# Identifying a crystal of suitable ionisation energy among films with (11-20) faces

To find an ionisation energy of 4.69 eV within 0.08 eV among 11 films with (11-20) faces, the candidates are calculated one by one with PBE in SIESTA 5.4.2. The crystal structures used in these calculations had previously been relaxed with PBEsol. For each candidate, the band gap is known from earlier calculations and is given below.

| candidate | crystal structure | film | band gap (eV) |
|---|---|---|---|
| Cd3HgTe3Se(11-20) | R3m | 4.5 Å | 2.073 |
| K4ZnP2(11-20) | R-3m | 5.6 Å | 1.016 |
| LiNbO3(11-20) | R3c | 10.3 Å | 3.060 |
| Si3Ge(11-20) | R3m | 7.8 Å, H-capped | 1.218 |
| Si2GeSnC2(11-20) | P3m1 | 7.0 Å | 0.000 |
| MgCd3Te2S2(11-20) | R3m | 4.3 Å | 2.535 |
| Pb5SeS4(11-20) | R-3m | 8.4 Å | 1.237 |
| GaSb(11-20) | wurtzite | 10.8 Å | 0.948 |
| Al4C3(11-20) | R-3m | 6.7 Å | 1.430 |
| Sc2O3(11-20) | R-3 | 8.1 Å | 3.671 |
| ScGaN2(11-20) | P3m1 | 5.0 Å | 1.598 |

Among films with (11-20) faces, a larger band gap mostly goes with a higher ionisation energy, according to earlier results. The search makes use of this.

The calculation for Si2GeSnC2(11-20), taken first, yields 4.28 eV.

To raise the value, the next candidate is GaSb(11-20), with a larger band gap of 0.948 eV. Its result is 4.55 eV.

A straight line through the previous two results reaches the target at a band gap of about 1.440 eV. Calculating Al4C3(11-20), the closest remaining candidate at 1.430 eV, gives 4.64 eV.

This crystal fulfils the condition, which concludes the search.